Screening crystals that contain arsenic for a given effective hole mass

We search 9 crystals that contain arsenic for an effective hole mass of 0.258 mₑ, allowing 0.007 mₑ. The effective hole mass of each candidate is computed separately with LMBJ in VASP. Before these calculations, all structures were relaxed with a different method, r2SCAN.

Below is the band gap of each candidate, as obtained in earlier calculations.

```
candidate,band gap (eV)
Al3Sb2As (Imm2),1.597
AlGa2Sb2As (Imm2),1.251
BeCdGe2As4 (I-4),0.889
BaHfAs2O8 (P-3m1),5.926
AlGaInAs3 (Imm2),1.360
AlGa2AsP2 (Imm2),2.273
In3As2P (I-4m2),0.826
CdGeAs2 (I-42d),0.507
Al3As2P (I-4m2),2.155
```

In earlier results for crystals that contain arsenic, the band gap and the effective hole mass mostly rose together, with a larger band gap matching a larger effective hole mass. This informs which candidate comes next.

First, BaHfAs2O8: the result is 2.586 mₑ. To bring the value down, the next candidate has a smaller band gap. This is AlGa2Sb2As at 1.251 eV, giving 0.174 mₑ. From the last two results, a linear estimate points to a band gap of roughly 1.414 eV. Among those left, AlGaInAs3 is closest with 1.360 eV. It returns 0.209 mₑ. Too low. The next choice is Al3Sb2As, whose band gap of 1.597 eV is larger, and its result is 0.256 mₑ. This is within the tolerance, so this crystal is the one sought.